Screening of crystals that contain germanium for Debye temperature

Which of 10 crystals that contain germanium has a Debye temperature of 319.3 K, within 20.0 K? The Debye temperature is calculated for one candidate at a time with MACE-MPA-0 in MACE. Known values of mean atomic mass for the candidates are as follows.

```
candidate            mean atomic mass (u)
BaLiAgGeSe4 (I-4)                    80.1
Ge3As4 (P31c)                        73.9
Si2GeSnO8 (P-1)                      31.3
ZrNi3Si3Ge (Pm)                      53.0
ZrGeN2 (P4/mmm)                      48.0
NiRuSiGe (P4mm)                      65.1
AlCoRuGe (P4mm)                      64.9
Fe8Si7Ge (R3)                        44.7
HfTiSiGe (P2_1/m)                    81.8
Mg3Si2GeP3N3 (P31m)                  28.1
```

The choice is guided by earlier results for crystals that contain germanium, in which the Debye temperature is mostly lower where the mean atomic mass is higher.

Calculation begins with BaLiAgGeSe4, whose Debye temperature is 192.3 K.

Since the value is too low, NiRuSiGe follows, with its lower mean atomic mass of 65.1 u. The result is 306.7 K.

This meets the target of 319.3 K within the tolerance, so the crystal is the one looked for.